# Searching crystals of space group Pm for a target minimum direct gap

Which of 9 crystals of space group Pm has a minimum direct gap of 1.317 eV, within 0.100 eV? We calculate the minimum direct gap one candidate at a time with optB88-vdW in SIESTA 5.4.2. The crystal structures used here had been relaxed beforehand with PBEsol.

For every candidate, the mean atomic mass is known in advance. Here they are:

| candidate | mean atomic mass (u) |
|---|---|
| Y2GaBN4 | 39 |
| GaIn3O6 | 51 |
| Si2GeN4 | 26 |
| AlGaAsP | 51 |
| Ge3SnS4 | 58 |
| Ge3SnTe4 | 106 |
| Ta3VO10 | 54 |
| Si2GeSn3N8 | 43 |
| K2PNO6 | 22 |

Earlier results for crystals of space group Pm show that those with a higher mean atomic mass mostly have a smaller minimum direct gap, which helps choose where to look next.

The first candidate is Ge3SnTe4, and its minimum direct gap comes out as 0.267 eV. Below the target. Ge3SnS4 has a lower mean atomic mass, 58 u, and gives 0.189 eV. This time the rule of thumb did not hold: Ge3SnS4 took us further from the target. So the mean atomic mass is not all that matters here. The search goes on. Since the result falls short of the target, the next candidate is chosen with a lower mean atomic mass. This is Y2GaBN4, with a mean atomic mass of 39 u, and its calculation yields 1.894 eV. A straight line through the last two results puts the target at a mean atomic mass of about 45 u. Of the candidates left, Si2GeSn3N8 comes nearest (43 u), and it gives 1.262 eV. This crystal meets the requirement, which finishes the search after four runs.